## CoSi2 (fluorite): setting the change in volume per atom by pressure

For CoSi2 (fluorite), the question is which pressure gives a change in volume per atom of -2.1 %, to within 0.2 %. It is answered with PBE calculations in GPAW 26.7.0. The choice of setting is confined to 1.5, 3, 4.5 and 6 GPa.

The search starts at 4.5 GPa, which gives -2.4 %.

This is too low, and one run does not show which way to move, so a second run is made at 6 GPa. It gives -3.1 %.

Since the step went the wrong way, 1.5 GPa is tried next. It gives -0.8 %.

Since the results at 1.5 GPa and 4.5 GPa bracket the target, 3 GPa is tried next and gives -1.6 %.

No available setting gives -2.1 % within the tolerance. The neighbouring settings 3 GPa and 4.5 GPa bracket it, and 4.5 GPa is the closer, with -2.4 %. On a straight line between them, the target is reached at about 3.9 GPa.

The table below gives every run, in chronological order.

| pressure (GPa) | change in volume (%) |
|---|---|
| 4.5 | -2.4 |
| 6 | -3.1 |
| 1.5 | -0.8 |
| 3 | -1.6 |